Here is our question. At which shear strain between [11-20] and [1-100] does the mean nearest-neighbour distance of GaIn7TeSe7 (P3m1) reach 2.668 Å, within 0.001 Å? We answer it with rev-vdW-DF2 calculations in VASP. Only the following settings can be chosen for a run: 0, +1.5, +3 and +4.5 %.

The first run is at +1.5 %. It gives 2.664 Å.
The value falls short of the target. To learn which way to go, we need another point. At +4.5 % we obtain 2.658 Å.
A straight line through the two latest points crosses the target at roughly −0.5 %. So we go to 0 %, the nearest setting. This gives 2.668 Å.
We have hit the target within the tolerance. The search is over.